The question here is at which pressure the density of LiNbO3 (R-3c) reaches 4.797 g/cm³, within 0.020 g/cm³. We answer it with PBEsol calculations in VASP 6.6.1. The available settings are limited to 0, 4, 8, 12 and 16 GPa.

The first run, at 0 GPa, gives 4.642 g/cm³. Our current value is too low, and pressure raises the density. The search therefore moves to 4 GPa, which gives 4.757 g/cm³. The step was in the right direction, so we keep going and run at 8 GPa. The result is 4.863 g/cm³. No setting reaches the target. The settings 4 GPa and 8 GPa are neighbours, and the target of 4.797 g/cm³ lies between their results, but neither result is within the tolerance. The closer one is 4 GPa, with 4.757 g/cm³. A straight line between the two results would reach the target at about 5.5 GPa.